Which of the crystals of space group Pmm2 has the wanted minimum direct gap

The aim is to find, among 15 crystals of space group Pmm2, a crystal whose minimum direct gap is 3.077 eV, to within 0.090 eV. Candidates are calculated one after the other using r2SCAN in the unnamed plane-wave code.

Earlier calculations already give the formation energy for every candidate, as listed here.

```
candidate     formation energy (eV/atom)
ZrHfTi2S8                         -1.555
Sr2VInS6                          -1.373
Al2GaInP4                         -0.587
BaZr2PbO6                         -3.149
Al3In3Sb5As                       -0.273
GaInAsP                           -0.407
GaIn3P4                           -0.396
MgZn5S6                           -1.102
Al2GaInN4                         -0.947
BaSrHfTiO6                        -3.526
Sr2TaBiO6                         -2.615
Ba2TaBiO6                         -2.643
Al2SbAs                           -0.415
Al3GaAsP3                         -0.656
Cs2Sn2Br3Cl3                      -1.550
```

As a guide, earlier results show that crystals of space group Pmm2 with a higher formation energy mostly have a smaller minimum direct gap.

1. First up is Al2GaInP4, with a result of 1.947 eV.
2. Since the result is below the target, a crystal with a lower formation energy comes next. ZrHfTi2S8, at -1.555 eV/atom, gives 0.916 eV.
3. This does not follow the rule of thumb: ZrHfTi2S8 moves away from the target. Other factors besides the formation energy play a part, so more candidates are tried. Since the result is below the target, a crystal with a lower formation energy comes next. BaSrHfTiO6, at -3.526 eV/atom, gives 3.049 eV.

So this is the crystal in question, and the search stops after three runs.